## Search of crystals of space group R3m for a specified value of mean nearest-neighbour distance

From a set of 14 crystals of space group R3m, a crystal with a mean nearest-neighbour distance of 2.64 Å is sought, with a tolerance of 0.03 Å. The mean nearest-neighbour distance is computed for one candidate at a time using LDA in CP2K. For all candidates, the mean atomic mass is available in advance. The values are as follows.

```
candidate    mean atomic mass (u)
Si7Ge3C4                    33.04
Ge4SnTe4Se                  99.86
In4Sb3As                   112.44
Al2Ga5As5P2                 59.94
MgCuPCl                     38.57
SnPb4TeS4                  120.33
ZnCoAsBr                    69.78
Zn2Cd5S7                    65.52
AlBP2                       24.93
AlGa3Sb4                    90.40
GeSnAs2                     85.30
Cd3HgSe4                   106.71
GeBiSbTe4                  130.54
GeSb2Te2Se2                104.18
```

In earlier results for crystals of space group R3m, those with a higher mean atomic mass have mostly shown a larger mean nearest-neighbour distance. The search makes use of this relation when selecting candidates.

1. The search begins with GeSb2Te2Se2. Its mean nearest-neighbour distance is calculated to be 2.84 Å.
2. Being above the target, this result points to a crystal with a lower mean atomic mass. GeSnAs2, whose mean atomic mass is 85.30 u, gives 2.55 Å.
3. On a linear estimate from the last two results, the target corresponds to a mean atomic mass of about 91.16 u. The candidate nearest to this is AlGa3Sb4, at 90.40 u, and the calculation gives 2.63 Å.

This is the crystal that was sought, and the search concludes here.